Finding the share of N replaced by P at which WN (WC type) reaches a target mean nearest-neighbour distance

The aim is to find the share of N replaced by P at which WN (WC type) has a mean nearest-neighbour distance of 2.187 Å, to within 0.003 Å. The runs use PET-MAD-S 1.6 in UPET. The choice is limited to 0, 33.3, 66.7 and 100 %. Settings in between can't be run.

The first run, at 33.3 %, gives 2.194 Å. The value is above the target. To see which way the setting acts, we try 66.7 % and get 2.334 Å.

That step made things worse. Going the other way, to 0 %, gives 2.187 Å. That is within the tolerance, so the search stops here.